Looking through crystals that contain magnesium for a set value of minimum direct gap

Which of these 12 crystals that contain magnesium comes to a minimum direct gap of 2.6 eV within 0.1 eV? Candidates are taken one at a time, with PBE calculations in CP2K 2026.2. These runs used structures relaxed previously with PBEsol. The mean atomic mass is available for all the candidates, as follows.

```json
[
  {"candidate": "MgZn3O4 (P4/mmm)", "mean atomic mass (u)": 35.56},
  {"candidate": "MgZn2Te2Se (Imm2)", "mean atomic mass (u)": 81.54},
  {"candidate": "Lu2MgO4 (I4/mmm)", "mean atomic mass (u)": 62.61},
  {"candidate": "MgZnAl3GaO8 (R3m)", "mean atomic mass (u)": 26.31},
  {"candidate": "CaMgO4 (P2_1/c)", "mean atomic mass (u)": 21.40},
  {"candidate": "Mg3FeS8 (R-3)", "mean atomic mass (u)": 32.10},
  {"candidate": "MgNb2O6 (P2_1/c)", "mean atomic mass (u)": 34.01},
  {"candidate": "Mg3Cd2O5 (R-3m)", "mean atomic mass (u)": 37.77},
  {"candidate": "MgSnO3 (C2/m)", "mean atomic mass (u)": 38.20},
  {"candidate": "MgN2O6 (Pa-3)", "mean atomic mass (u)": 16.48},
  {"candidate": "MgZn5O6 (R3)", "mean atomic mass (u)": 37.27},
  {"candidate": "MgO (wurtzite)", "mean atomic mass (u)": 20.15}
]
```

As a guide: in earlier results for crystals that contain magnesium, a higher mean atomic mass usually came with a smaller minimum direct gap.

A first run on MgO returns a minimum direct gap of 3.3 eV. That is too high, so a crystal with a higher mean atomic mass is next: MgNb2O6, whose mean atomic mass is 34.01 u. It gives 3.4 eV. The result for MgNb2O6 moved away from the target, against the rule of thumb, so mean atomic mass is not all that counts. The search goes on. Since that is too high, MgSnO3 is run next for its higher mean atomic mass (38.20 u). It gives 1.6 eV. The last two results, joined by a straight line, point to a mean atomic mass of about 35.87 u. Running MgZn3O4 (35.56 u), the nearest remaining, gives 2.6 eV. This crystal is the one sought, and the search ends.